Which share of La replaced by Y gives La2Zr2O7 (Fd-3m) a formation energy of −3.5077 eV/atom, within 0.0030 eV/atom, is determined here by calculations with SevenNet-0+D3(BJ) in SevenNet. Runs could be performed at 0, 25, 50, 75 and 100 % and at no other settings.

At 25 %, the first run yields −3.5450 eV/atom. This is too low, and one run does not show which way to go, so a second run is made at 0 %. It gives −3.5613 eV/atom. Drawing a straight line through the last two results puts the target near 82 %, so the next run is at 75 %, the closest setting available. It gives −3.5176 eV/atom. A straight line through the last two runs reaches the target at about 92 %. The nearest available setting is 100 %, which gives −3.5079 eV/atom. That result is within the tolerance, and no further runs were needed.

Listed below, in order of execution, are all the runs discussed so far.

| share replaced (%) | formation energy (eV/atom) |
|---|---|
| 25 | −3.5450 |
| 0 | −3.5613 |
| 75 | −3.5176 |
| 100 | −3.5079 |